**Finding a crystal with a chosen electron affinity among films that contain thallium**

The question is which of 14 films that contain thallium has an electron affinity of 3.5 eV, within 0.1 eV. The electron affinity is calculated with PBE in GPAW, one candidate at a time.

For each candidate, the mean nearest-neighbour distance is known from earlier work. The table lists them.

```
candidate,crystal structure,film,mean nearest-neighbour distance (Å)
CsTlBrCl(110),P4mm,3.4 Å,3.127
Tl2AsP(110),–,"9 Å, P at the surface",2.660
InTlI2(010),–,"12 Å, Tl at the surface",3.375
GaTlTeSe(100),P4/mbm,12.7 Å,2.723
TlBiSeS(100),C2/m,7.5 Å,2.932
Tl3ICl2(11-20),P-6m2,6.9 Å,3.061
Cs2RbTlI4(11-20),–,"11 Å, Tl at the surface",3.569
TlBr(001),rock salt,16.9 Å,3.272
CsTl2Cl3(001),–,"11 Å, Tl at the surface",3.264
CsTl2I3(110),–,"10 Å, Tl at the surface",3.758
TlAs(110),–,"9 Å, As at the surface",2.719
TaTlS3(010),Pnma,7.1 Å,2.417
TlI(001),–,"8 Å, Tl at the surface",3.219
TlAgTe(010),Pnma,9.9 Å,2.908
```

What helps in picking candidates is that, for films that contain thallium, earlier results mostly pair a larger mean nearest-neighbour distance with a smaller electron affinity.

1. The calculation for Tl3ICl2(11-20), the first candidate, gives 3.0 eV.
2. We are below the target, so I chose TlAgTe(010), which has a smaller mean nearest-neighbour distance (2.908 Å). The calculation gives 3.5 eV.

So this crystal is the one, found after two runs.